To find which of 9 crystals that contain copper came to a lattice thermal conductivity at 300 K of 19.0 W/(m K), within 0.7 W/(m K), candidates were calculated singly in UPET 0.3.1 with PET-MAD-S 1.6. Values of transverse speed of sound from earlier calculations were available for all candidates and are given below.

```
candidate	structure	transverse speed of sound (km/s)
CuAsS2	Pnma	2.23
CuScO2	R-3m	3.35
Cu2O	Pn-3m	1.23
Cu2AgAsSe4	I-42m	1.77
Cu2AgSbSe4	I-42m	1.64
Cu2GeTe3	Imm2	1.94
InCuO2	R-3m	2.39
CuGeAsSe	R3m	2.37
Cu2AgPSe4	I-42m	1.94
```

Among crystals that contain copper, a higher transverse speed of sound had mostly gone with a higher lattice thermal conductivity at 300 K in earlier results. The choice was guided by this.

First, Cu2AgPSe4 was taken, giving a lattice thermal conductivity at 300 K of 0.9 W/(m K).

Too low. The search moved to a higher transverse speed of sound and chose CuScO2, at 3.35 km/s, which gave 26.8 W/(m K).

The value lay above the target, so InCuO2, with a lower transverse speed of sound (2.39 km/s), followed. It gave 18.9 W/(m K).

As this crystal met the target of 19.0 W/(m K), it was taken as the result of the search.